We want to find the pressure at which Mg2AsBr (R3m) has a volume per atom of 27.720 Å³, allowing 0.300 Å³ either way. Each run is a calculation with PBE in GPAW. Runs are available at 0, 2, 4, 6 and 8 GPa and at no other settings.

The first run, at 0 GPa, gives 29.859 Å³. The value so far is too high. We know that pressure lowers the volume per atom, so the next setting to try is 4 GPa. It gives 26.065 Å³. Drawing a straight line through the last two results, we expect the target near 2.3 GPa. We run at 2 GPa, the closest setting we can use, and get 27.580 Å³. This result is close enough to the target, so the search stops after three runs.